Among 10 crystals of three elements, we search for one with a formation energy of −0.805 eV/atom within 0.070 eV/atom, calculating each candidate separately with PBEsol in SIESTA 5.4.2.

The volume per atom of each candidate is known from earlier calculations and is listed in the table below.

| candidate | volume per atom (Å³) |
|---|---|
| NbFeO4 (I-4m2) | 12.191 |
| GaAgSe2 (I-42d) | 24.969 |
| BaGa3Sn2 (P-3m1) | 25.141 |
| ScInCu2 (Heusler) | 15.830 |
| ZrGeO4 (P2/c) | 12.561 |
| Sc2AlN3 (P-3m1) | 10.267 |
| ZrHf4N5 (Immm) | 11.523 |
| SnPbSe2 (P4/mmm) | 28.013 |
| ZnCdSe2 (R3m) | 25.870 |
| In2Ni2Bi (P3m1) | 19.052 |

Since earlier results for crystals of three elements show that a larger volume per atom mostly comes with a higher formation energy, the volume per atom serves as a guide.

For In2Ni2Bi, the first candidate, the result is 0.027 eV/atom. To bring the value down, ZrGeO4 is calculated (volume per atom 12.561 Å³, smaller): −2.468 eV/atom. Next, a linear estimate gives a volume per atom of about 16.887 Å³, and ScInCu2, with 15.830 Å³, is the closest candidate left. It gives −0.325 eV/atom. Taken together, the results so far and the rule that guided the search place the wanted crystal at a volume per atom between 12.561 Å³ and 15.830 Å³. None of the untried candidates falls in that interval, so the search ends here without a match. The closest result was that of ScInCu2, at −0.325 eV/atom.